# Locating a chosen electronic permittivity among crystals that contain zinc

Which of 12 crystals that contain zinc has an electronic permittivity of 6.552, within 0.200? To find out, the electronic permittivity is calculated with PBEsol in VASP for one candidate at a time. As a starting point, the band gap of each candidate is taken from earlier calculations and shown in the table.

```
candidate    structure  band gap (eV)
ZnBe3Te4           R3m            1.6
ZnBeSe2          P-4m2            2.4
Mg3ZnSe4            Cm            2.0
MgZn4Te5         I-4m2            1.3
Zn2AlAgS4        I-42m            1.8
Mg4ZnO5           I4/m            3.2
ZnCd2F6          P-3m1            2.7
Mg3ZnCd2Te6         Cm            1.3
ZnBeSe2           P3m1            2.2
MgZnSe2            R3m            1.6
MgZn2Se2S        I-4m2            1.8
MgZn2O3           Imm2            1.4
```

Among crystals that contain zinc, a larger band gap has mostly gone together with a lower electronic permittivity in earlier results, and the search makes use of this.

The search starts with Mg4ZnO5. Its electronic permittivity is 3.540. Since the value falls short of the target, the search moves to ZnBeSe2 (P3m1), whose band gap of 2.2 eV is smaller. Its result is 6.604. This crystal is the one sought, and the search ends after two runs.